In this example we ask at which share of P replaced by Ge the lattice parameter a of Al2GaInP4 (Pm) reaches 6.91 Å, within 0.01 Å. We answer the question with calculations using PBE in VASP. In the present case, a calculation can be run at 0, 6.25, 12.5 and 25 % only.

At 25 %, the calculated value is 7.14 Å. Since the first run sat at the edge of the available settings and its value was too high, the remaining settings all lie on one side. Of these, 6.25 % is tried next and gives 6.92 Å. The value agrees with the target of 6.91 Å within the tolerance, which concludes the search after two runs.